Calculations with PBEsol in GPAW were used to determine at which pressure the lattice parameter c of Si3Ge (P-4m2) comes to 5.442 Å, within 0.006 Å. Runs are available at 0, 1.5, 3 and 6 GPa and at no other settings, which means the setting in question can only be one of these.

At 0 GPa, the first value obtained is 5.490 Å. It is known that pressure usually shortens the lattice parameters. With the current value too high, this pointed the search toward 1.5 GPa, and the run there gave 5.460 Å. A straight line through the last two runs reaches the target at about 2.4 GPa, so the nearest available setting, 3 GPa, is taken next and gives 5.432 Å. Here the search stops short of success: the target 5.442 Å lies between the results for 1.5 GPa and 3 GPa, with no setting in between, and neither result is within the tolerance. The closer one is 3 GPa, at 5.432 Å, and linear interpolation suggests about 2.5 GPa.